Worked exercise: using PBEsol in GPAW, determine the pressure for which the minimum optical phonon frequency of Rb2SnCl6 (Fm-3m) equals 36.3 cm⁻¹ to within 0.9 cm⁻¹. It should be borne in mind that the computations are limited to 0, 0.5, 1, 1.5 and 2 GPa.

Starting at 0 GPa, the result is 22.1 cm⁻¹. With the first run made at a limit of the range and its value too low, settings on only one side are left for consideration. 0.5 GPa is selected next. The result is 28.9 cm⁻¹. Drawing a straight line through the two most recent results, we expect the target near 1.04 GPa. We therefore run at 1 GPa, the closest setting to hand, and obtain 32.9 cm⁻¹. From a linear estimate, about 1.42 GPa should hit the target. The closest available setting is 1.5 GPa, and its result is 36.5 cm⁻¹. We are within the tolerance, so the search is complete.